Calculations with r2SCAN in the unnamed code were made, one candidate at a time, to find which of 8 crystals that contain niobium reached a longitudinal speed of sound of 5.72 km/s, within 0.08 km/s. The following table lists the known mean atomic mass of each candidate.

```
candidate          mean atomic mass (u)
TiNbCu2 (Pmmm)                       67
Li2TaNbO6 (R-3)                      38
Ti2NbC2N (I4mm)                      38
Nb2C (CdI2 type)                     66
NbCo4Mo (C2/m)                       71
Ti2NbAl5 (P4/mmm)                    40
NbAs (NiAs type)                     84
NbMoSiC (P-6m2)                      57
```

For crystals that contain niobium, a higher mean atomic mass had mostly coincided with a lower longitudinal speed of sound in earlier results, so candidates were selected with this in mind. First, Ti2NbAl5 was calculated, with a result of 7.53 km/s. Since the result was too high, the next candidate was chosen with a higher mean atomic mass. This was Nb2C (66 u), which gave 6.93 km/s. The value exceeded the target, and NbAs, whose mean atomic mass of 84 u was higher, was calculated next. It gave 5.52 km/s. The value fell short of the target, and NbCo4Mo, whose mean atomic mass of 71 u was lower, was calculated next. It gave 5.67 km/s. It was thus the crystal the search had aimed at, and no further candidates were examined.